## Crystals of space group Imm2 that contain molybdenum: a search by longitudinal speed of sound

Which of these 8 crystals of space group Imm2 that contain molybdenum has a longitudinal speed of sound of 4.6 km/s, within 0.1 km/s? We calculate the longitudinal speed of sound for one candidate at a time, using PET-OMAD-S in UPET 0.3.1. Each candidate's mean nearest-neighbour distance is known from earlier calculations, as shown in this table:

```
candidate	mean nearest-neighbour distance (Å)
Ti2TaVMo2	2.687
Ti2NbMoN2	2.039
TaWMo2Si4Ge4	2.637
ZrHfW2Mo2	2.812
Ti2WMoCN	2.035
W5MoN6	2.169
Ti2VMoN2	1.984
Ti2RuMoN2	2.063
```

Earlier results for crystals of space group Imm2 that contain molybdenum show that those with a larger mean nearest-neighbour distance mostly have a lower longitudinal speed of sound. We use this to guide our choice.

We start with Ti2RuMoN2. Its longitudinal speed of sound comes out as 7.1 km/s. To bring the value down, we go to a crystal with a larger mean nearest-neighbour distance: ZrHfW2Mo2, at 2.812 Å. This gives 4.7 km/s. This crystal matches the target of 4.6 km/s, so we are done after two runs.